**Finding the biaxial strain in the (001) plane at which Be2C (antifluorite) reaches a chosen in-plane stress**

For Be2C (antifluorite), the question is what biaxial strain in the (001) plane gives an in-plane stress of -5.66 GPa, within 1.00 GPa. Runs at different settings were calculated in Quantum ESPRESSO with PBEsol. Calculations can only be carried out at the following settings: -1.6, -0.8, +0.8 and +1.6 %.

At -1.6 %, the first calculation gives -10.24 GPa. Because more stretching needs more tensile stress, and the value at this point is too low, it makes sense to move to -0.8 %. This run gave -4.97 GPa. This is within the tolerance of the target, so the search ends here.